Ta2Nb3As5 (C2/m): setting the lattice parameter a by changing the pressure

The target is a lattice parameter a of 12.60 Å for Ta2Nb3As5 (C2/m), with a tolerance of 0.01 Å. The pressure is varied, and each setting is calculated with r2SCAN in the unnamed plane-wave code. Only the values 0, 3, 6 and 9 GPa can be sampled in the calculations.

A first run at 9 GPa yields 12.46 Å. The value so far is too low. We know that pressure usually shortens the lattice parameters. The next run therefore used 6 GPa. It gave 12.50 Å. From a straight line through the last two points, the target lies at about −1.5 GPa. The run at 0 GPa gives 12.61 Å. The target is reached at 0 GPa, where the value is 12.61 Å. This took three runs.